**Finding the biaxial strain in the (11-20) plane at which TaNbC (P-3m1) attains a chosen density**

The aim here is to find at which biaxial strain in the (11-20) plane the density of TaNbC (P-3m1) comes to 11.438 g/cm³, within 0.020 g/cm³. I answer this with PET-OMat-S calculations in UPET 0.3.1. Calculations can be carried out only at the following settings: -1.5, -0.75, 0, +0.75 and +1.5 %.

The first run, at 0 %, gave 11.200 g/cm³. It is known that stretching a crystal usually lowers its density. As my value so far was too low, I moved to -0.75 %, where the calculation gave 11.313 g/cm³. From a linear estimate through the last two points, the target should lie at roughly -1.58 %. I chose -1.5 % as the nearest available setting, which gave 11.425 g/cm³. The result agrees with the target within the tolerance, and the search was complete after three runs.